Searching crystals of four elements for a wanted effective electron mass

We have 10 crystals of four elements to choose from. We want one with an effective electron mass of 0.494 mₑ, give or take 0.020 mₑ. Each candidate is calculated in turn with LDA in SIESTA. We did not relax the structures with the same method. That step was done with PBE. First, the minimum direct gap of every candidate. Earlier calculations give these values:

```
candidate   structure  minimum direct gap (eV)
TaAg2AsO6         R-3                     1.17
Sr2ZrHfO6      P4/mmm                     3.60
K2TaAsO6        Fm-3m                     1.41
NaLiTa2O6          R3                     3.16
Cs2GePbCl6     P4/mmm                     1.28
HfTiSi2O8       I-4m2                     2.56
Al4Sb2AsP          P1                     0.64
SrAg4PbO4          C2                     1.93
Ba2TiSnO6      P4/mmm                     1.64
Ba2CaTi3O9     P4/mmm                     1.95
```

Earlier results for crystals of four elements link the two properties: a larger minimum direct gap mostly comes with a larger effective electron mass. This holds for crystals of four elements, and we use it to guide the choice. We start with Al4Sb2AsP. The result is 0.143 mₑ. The result is too low. We move to a larger minimum direct gap and take TaAg2AsO6 (1.17 eV). It gives 0.508 mₑ. The search is over after two runs: this crystal is the one we were looking for.